**Reaching a set density in ZrTiSi2 (Pmmm) by adjusting the pressure**

This section searches for the pressure at which ZrTiSi2 (Pmmm) has a density of 5.26 g/cm³, within 0.02 g/cm³. The runs use PBE in VASP 6.6.1. The data set covers 0, 3, 6, 9 and 12 GPa and no intermediate settings.

A first calculation at 12 GPa yields 5.40 g/cm³. It is known that pressure raises the density. With the current value too high, the next setting is 9 GPa, and it gives 5.30 g/cm³. The last step went the right way but not far enough, so the next run goes further, to 3 GPa. It gives 5.07 g/cm³. Results at 3 GPa and 9 GPa lie on either side of the target, so 6 GPa, lying between them, is next. It gives 5.19 g/cm³. The search ends without a match. Results for the neighbouring settings 6 GPa and 9 GPa enclose the target of 5.26 g/cm³, yet both fall outside the tolerance. Of the two, 9 GPa comes closest, at 5.30 g/cm³. Linear interpolation places the target at about 7.9 GPa.